Matching a wanted minimum direct gap within crystals of three elements

Which of 11 crystals of three elements has a minimum direct gap of 2.3 eV, within 0.2 eV? Candidates are calculated one at a time, using GLLB-SC in GPAW 26.7.0. The geometries are r2SCAN-relaxed. For every candidate, the mean atomic mass is already known:

| candidate | mean atomic mass (u) |
|---|---|
| GaIn3P4 (Amm2) | 67.3 |
| TaTlS3 (Pnma) | 96.3 |
| GeSeS (I2_12_12_1) | 61.2 |
| NaIO4 (I4_1/a) | 35.6 |
| Li3InF6 (Fm-3m) | 25.0 |
| Al3InSb4 (Pmm2) | 85.4 |
| Cd4HgSe5 (P6_3mc) | 104.5 |
| Ga2CdSe4 (I-4) | 81.1 |
| Cu4I3Cl (P-43m) | 83.8 |
| ZnBe2Br6 (C222) | 62.5 |
| SrCN2 (R-3m) | 31.9 |

The choice is guided by earlier results for crystals of three elements. There, a higher mean atomic mass usually means a smaller minimum direct gap.

Candidate one is Li3InF6. Result: 9.7 eV. Too high. TaTlS3, with a higher mean atomic mass of 96.3 u, comes next. It yields 1.1 eV. Fitting a straight line to the last two points gives a mean atomic mass of about 86.4 u. Al3InSb4, at 85.4 u, is the nearest match left. It yields 1.8 eV. Linear estimate for the mean atomic mass: about 77.6 u. Nearest remaining candidate: Ga2CdSe4, at 81.1 u. Result: 2.6 eV. The value lies above the target. A candidate with a higher mean atomic mass is needed. Cu4I3Cl, at 83.8 u, gives 2.4 eV. This crystal fits the requirement. No further candidates are needed.